**In search of the right biaxial strain in the (0001) plane: the density of MgCdTe2 (R3m)**

At which biaxial strain in the (0001) plane does the density of MgCdTe2 (R3m) come to 4.896 g/cm³, within 0.009 g/cm³? I tried to answer this with PBEsol calculations in GPAW. Only the following settings could be computed: -3, -2, -1 and 0 %.

My first run, at 0 %, gives 4.845 g/cm³.

So far the value was too low. It is well established that stretching a crystal usually lowers its density, so the next setting to try was -2 %, and it gave 4.958 g/cm³.

Fitting a straight line to the last two runs points to about -0.9 %. The nearest setting, -1 %, gives 4.901 g/cm³.

That meets the target: at -1 %, the value is 4.901 g/cm³, after three runs in total.